## Targeting a given band gap within sheets that contain iodine

Target: a band gap of 0.897 eV within 0.090 eV, among 13 sheets that contain iodine. Each candidate was calculated individually with rev-vdW-DF2 using VASP.

Earlier calculations give the following values of the mean nearest-neighbour distance for the candidates.

| candidate | form | mean nearest-neighbour distance (Å) |
|---|---|---|
| InI | single layer | 3.226 |
| TaInPI | 2 layers | 2.618 |
| MnNiI2Cl2 | 2 layers | 2.561 |
| TiMnI6 | single layer | 2.770 |
| NiICl | 2 layers | 2.534 |
| GeIBr | turned 180°, I over Br | 2.898 |
| CoI2 | 4 layers | 2.651 |
| TlAuI4 | single layer | 2.817 |
| La2GeI2 | 3 layers | 3.160 |
| CdI2 | 3 layers | 3.011 |
| PbI2 | 3 layers | 3.245 |
| GeSnPI | single layer | 2.648 |
| LiFeI4 | 2 layers | 2.770 |

Earlier results for sheets that contain iodine show that those with a larger mean nearest-neighbour distance mostly have a larger band gap. This trend guided the choice of candidates.

The first candidate is GeIBr, with a band gap of 1.849 eV. The result is too high. The next candidate, GeSnPI, has a smaller mean nearest-neighbour distance (2.648 Å) and gives 1.095 eV. A straight line through the last two results puts the target at a mean nearest-neighbour distance of about 2.582 Å. Of the remaining candidates, MnNiI2Cl2 (2.561 Å) comes nearest and gives 0.000 eV. Connecting the last two results by a straight line gives a mean nearest-neighbour distance of about 2.632 Å for the target. The next candidate, TaInPI (2.618 Å), gives 0.000 eV. The search ended without a match. From the results obtained and the selection rule, the target crystal is expected to have a mean nearest-neighbour distance between 2.618 Å and 2.648 Å, but none of the untried candidates falls in this interval. The closest value was obtained for GeSnPI, at 1.095 eV.